For SiPbP2 (P3m1), we search for the pressure that brings the density to 4.875 g/cm³, within 0.050 g/cm³. Each run uses PBE+D3(BJ) in VASP. The available runs use 0, 2, 4 and 8 GPa, and nothing lies in between.

The search begins at 4 GPa, which gives 5.378 g/cm³.
At this point the value is too high. The next run uses 2 GPa, because pressure raises the density, and it gives 5.138 g/cm³.
Drawing a straight line through the last two results, we expect the target at about -0.2 GPa. The closest setting we can use is 0 GPa, which yields 4.867 g/cm³.
The result falls within the tolerance, which completes the search.